Finding the strain along [010] under uniaxial stress that gives W4Se5S3 (Cm) its wanted density

This search targets a density of 9.291 g/cm³, within 0.020 g/cm³, for W4Se5S3 (Cm). The variable is the strain along [010] under uniaxial stress, and GFN1-xTB calculations in tblite 0.8.0 supply each value. Only the settings -3, -1.5, 0, +1.5 and +3 % enter the calculations, so the answer must come from among them.

A first run at 0 % returns 9.382 g/cm³. The current result is too high, and stretching a crystal usually lowers its density. The next run therefore uses +3 % and yields 9.185 g/cm³. The linear estimate from the last two runs points to about +1.4 %. We run the nearest available setting, +1.5 %, and obtain 9.280 g/cm³. With this result inside the tolerance, the search concludes.